Which of 13 crystals of space group P-62m has an elastic constant C11 of 141.7 GPa, within 20.0 GPa? The elastic constant C11 is calculated with PET-MAD-S 1.6 in UPET, one candidate at a time.

The table below shows each candidate's mean nearest-neighbour distance, as found in earlier calculations.

```
candidate   mean nearest-neighbour distance (Å)
HfRuC                                    2.3629
Ca3Ag3SbP2                               2.8250
Rb5CuSe3                                 2.9787
Ca3Ag3AsP2                               2.7853
Ca3Ag3As2P                               2.8104
Y3CF5                                    2.2895
Na2V3TeS6                                2.4510
K5AgTe3                                  3.1546
Rb5AgSe3                                 3.0739
Y3Ag3SiPb2                               2.8648
Rb5AuSe3                                 3.0611
W2MoN3                                   2.1778
NaSrSb                                   3.2513
```

In earlier results for crystals of space group P-62m, a lower elastic constant C11 mostly came with a larger mean nearest-neighbour distance, so the mean nearest-neighbour distance serves as a guide.

The search opens with NaSrSb, and the result is 54.0 GPa. Below target. Next is Rb5AuSe3, chosen for its smaller mean nearest-neighbour distance (3.0611 Å), and it gives 25.6 GPa. Here the rule of thumb fails: Rb5AuSe3 lands further from the target. Mean nearest-neighbour distance is clearly only part of the picture. The search continues. Since the value falls short, we turn to Ca3Ag3As2P, with a smaller mean nearest-neighbour distance of 2.8104 Å. The result is 114.2 GPa. Joining the last two results with a straight line suggests a mean nearest-neighbour distance near 2.7326 Å. Among those left, Ca3Ag3AsP2 is nearest with 2.7853 Å. It comes out at 119.6 GPa. That is too low, so a crystal with a smaller mean nearest-neighbour distance is next: Na2V3TeS6, whose mean nearest-neighbour distance is 2.4510 Å. It gives 151.8 GPa. That is a match, which ends the search after five runs.